Screening point defects in crystals that contain arsenic for a chosen defect formation energy

The aim is to find, among 12 point defects in crystals that contain arsenic, a crystal whose defect formation energy is 4.9 eV to within 0.2 eV. Each candidate is calculated in turn with PBEsol using GPAW.

The candidates and their maximum shifts of a host atom, as obtained in earlier calculations, are as follows:

```
candidate    crystal structure                                                                 defect  max. shift of a host atom (Å)
GaMoAs                    Fmm2  Mo vacancy, +0.8% biaxial strain in the (110) plane, cell of 26 atoms                           0.10
Al3SbAs2                  P3m1                                      Al interstitial, cell of 25 atoms                           0.16
GaAlAs2                     Cm                                      Kr interstitial, cell of 25 atoms                           1.52
B12AsP                     R3m                                      B-on-P antisite, cell of 56 atoms                           0.21
AlGaInAs3                 Imm2                                      Li interstitial, cell of 31 atoms                           0.07
AlIn5As6                  P3m1                      As-on-In antisite (site 5 of 5), cell of 36 atoms                           0.03
Al2In2SbAs3                R3m                                    In-on-Sb antisite, cell of 32 atoms                           0.16
YAs                  rock salt                                           As vacancy, cell of 31 atoms                           0.05
Al4AsP3                  P-43m                                      As interstitial, cell of 33 atoms                           1.08
AlInAsP                   Pmm2                                           In vacancy, cell of 31 atoms                           0.55
LiAsSe2                   C2/m                             Se vacancy (6-fold site), cell of 31 atoms                           0.42
Na2MgZnAs2               P-4m2    Na vacancy, −2% biaxial strain in the (001) plane, cell of 23 atoms                           0.12
```

For point defects in crystals that contain arsenic, earlier results show that the defect formation energy is mostly higher where the maximum shift of a host atom is larger, so the search follows that trend. The first candidate is the B-on-P antisite in B12AsP, and its defect formation energy comes out at 4.3 eV. That is too low, so the next candidate should have a maximum shift of a host atom that is larger: the Se vacancy in LiAsSe2, with 0.42 Å. It gives 1.1 eV. For the Se vacancy in LiAsSe2 the value went the wrong way despite the rule of thumb, which shows that the maximum shift of a host atom alone does not decide the outcome. Even so, the search goes on. As the result lies below the target, the search continues with the Kr interstitial in GaAlAs2, where the maximum shift of a host atom is larger at 1.52 Å, and obtains 5.0 eV. This is the crystal we were looking for, so the search stops here.